Using PET-OMAD-S in UPET, we calculate the elastic constant C12 of 14 crystals of space group R-3m, one at a time, until we find one at 271.6 GPa within 7.0 GPa. Earlier calculations give us a starting point: the volume per atom of each candidate, shown in the table below.

```
candidate  volume per atom (Å³)
Li3Al2                     15.9
TiW4                       15.6
Sn4TeS3                    25.3
LaOF                       16.3
CsLuS2                     26.9
InWO2                      13.5
Sc6AlN7                    10.7
NaAg4Sb2                   21.9
ZrHf                       21.9
Hf2Mo3N5                   10.5
Mg3ZnSe4                   19.8
KLaO2                      18.0
ZnPbTe2                    27.5
Bi                         34.4
```

When choosing among crystals of space group R-3m, it helps that a larger volume per atom has mostly gone with a lower elastic constant C12 in earlier results for such crystals. We let this guide the search.

First up is CsLuS2. Its elastic constant C12 is 24.0 GPa. The result is below the target. We therefore move to a smaller volume per atom and try Hf2Mo3N5 (10.5 Å³), which gives 275.1 GPa. This is the crystal we were looking for.